Determination of the biaxial strain in its plane at which GaCuBr4 (single layer) attains a specified ionisation energy

This entry determines, by calculations with PBEsol in VASP, the biaxial strain in its plane that brings the ionisation energy of GaCuBr4 (single layer) to 5.117 eV within 0.009 eV. The available runs are limited to the settings 0, +1, +2 and +4 %.

A first run at 0 % gives 5.065 eV. The search began at the end of the range. That first value was too low. So the remaining settings all lie on one side. Next comes +2 %, which gives 5.160 eV. From the last two runs, a linear estimate puts the target at about +1.1 %. At +1 %, the nearest setting to this, the result is 5.112 eV. The result meets the target within the tolerance, and the search stops here, after three runs.

The runs described above are listed below in the order in which they were carried out.

| strain (%) | ionisation energy (eV) |
|---|---|
| 0 | 5.065 |
| 2 | 5.160 |
| 1 | 5.112 |